This section determines, by PBE calculations in VASP 6.6.1, the biaxial strain in the (001) plane that brings the Fermi velocity of NiSi (Pmmn) to 5.66 ×10⁵ m/s with a tolerance of 0.01 ×10⁵ m/s. Runs may be carried out at 0, +1.2, +2.4 and +3.6 %, and at no other settings.

Run one is made at 0 % and gives 5.72 ×10⁵ m/s.
The first run was made at one end of the range of settings, and its value came out too high. Only settings on one side of it therefore remain, so +1.2 % was run next, giving 5.66 ×10⁵ m/s.
This falls within tolerance, so the search is complete after two runs.